Finding the shear strain between [0001] and [1-100] that gives Co3IrSi4 (R3) a chosen mean nearest-neighbour distance

This example asks at which shear strain between [0001] and [1-100] the mean nearest-neighbour distance of Co3IrSi4 (R3) equals 2.345 Å, to within 0.001 Å. We answer it by calculations in SIESTA 5.4.2 with revPBE. Calculations are available only at the following settings: 0, +1.5, +3 and +4.5 %.

The first run, at 0 %, gives 2.361 Å. Since the first run already sat at one end of the range of settings and its value was too high, the remaining candidates all lie on one side of it. Of these, +3 % comes next, and it gives 2.353 Å.

The last step went the right way but not far enough, so the next run is at +4.5 %, further on. It gives 2.345 Å. The result lies within the tolerance, so no further runs are needed.